The question is which share of Al replaced by In brings the Poisson's ratio of AlF3 (ReO3 type) to 0.3179, within 0.0040. Calculations with PET-MAD-S 1.6 in UPET answer it. Runs are possible only at 0, 33.3, 66.7 and 100 %.

Starting at 0 % yields 0.2518. The first setting lay at the edge of the range. The resulting value was too low. The search could only continue in one direction. It continued with 33.3 %. The value there is 0.2901. The linear estimate from the last two runs is about 57 %. The closest setting on offer is 66.7 %. The result is 0.3164. This matches the target within the tolerance. The search ends here.